Tuning the lattice parameter a of CoPd (R-3m) by pressure

The aim is to find the pressure at which CoPd (R-3m) has a lattice parameter a of 2.616 Å, within 0.002 Å. Method: PBEsol in VASP 6.6.1. Calculations can be done at 0, 3, 6, 9 and 12 GPa and at no other setting.

The first run, at 0 GPa, gives 2.637 Å.

So far the result is too high. Because pressure usually shortens the lattice parameters, the search moves to 3 GPa, which gives 2.626 Å.

The last two results, joined by a straight line, hit the target at about 5.7 GPa. A run at 6 GPa, the nearest setting, gives 2.615 Å.

That result is close enough to 2.616 Å. The search stops after three runs.

For reference, the runs above are listed here in the order they were done.

| pressure (GPa) | a (Å) |
|---|---|
| 0 | 2.637 |
| 3 | 2.626 |
| 6 | 2.615 |